Sought: the strain along [010] under uniaxial stress that brings the volume per atom of Si2GeSnC2 (Cm) to 15.125 Å³, within 0.006 Å³. Each run uses PBEsol in GPAW. The choice is limited to 0, +0.5, +1 and +1.5 %, since calculations are possible at these settings and at no others.

Starting at 0 %, the result is 15.084 Å³.

It is known that stretching a crystal usually gives it more volume. Because the current value is too low, the next run used +1 % and obtained 15.163 Å³.

Drawing a straight line through the last two results puts the target near +0.52 %. The run at +0.5 %, the nearest setting, gives 15.124 Å³.

This is within the tolerance. The search is complete after three runs.